Reaching a target density in Cd4Pt3 (C2/m) by adjusting the biaxial strain in the (001) plane

This section asks what biaxial strain in the (001) plane brings the density of Cd4Pt3 (C2/m) to 11.82 g/cm³. A tolerance of 0.01 g/cm³ applies, and the calculations use PBE in the unnamed plane-wave code. No settings other than -1.5, -1, -0.5 and 0 % can be run.

The first setting tried is -0.5 %. It gives 11.72 g/cm³. Because stretching a crystal usually lowers its density, the search can respond to a value that is too low in a definite way. It continues with -1.5 %. That run gives 11.82 g/cm³. The target of 11.82 g/cm³ is thus met within the tolerance. The search ends after two runs.